The task is to find the biaxial strain in its plane that gives SnSe2 (single layer) a band gap of 0.929 eV within 0.010 eV. Each run is a PBEsol calculation in VASP. Runs are restricted to the following settings: 0, +1.5, +3 and +6 %.

The first run is at 0 % and gives 0.733 eV. The first result, taken at the outermost setting, was under the target. The search can only move one way from there, so +3 % followed, giving 0.851 eV. A straight line through the last two runs reaches the target at about +5.0 %. The nearest available setting is +6 %, which gives 0.923 eV. The value is acceptably close to 0.929 eV, so no further runs are needed.